**Worked solution: matching the minimum direct gap of ZnSe (zinc blende) by choice of biaxial strain in the (111) plane**

The task is to find the biaxial strain in the (111) plane that brings the minimum direct gap of ZnSe (zinc blende) to 1.027 eV within 0.010 eV. I use PBE in VASP for each run. Runs are only possible at -2, -1, 0, +1 and +2 %.

The first run, at 0 %, gives 1.141 eV. This is too high, and one run does not tell me which way to go, so I try -1 %. It gives 1.162 eV. This took the result further from the target. I go to +1 % on the other side and obtain 1.032 eV. With this I have met the target of 1.027 eV after three runs.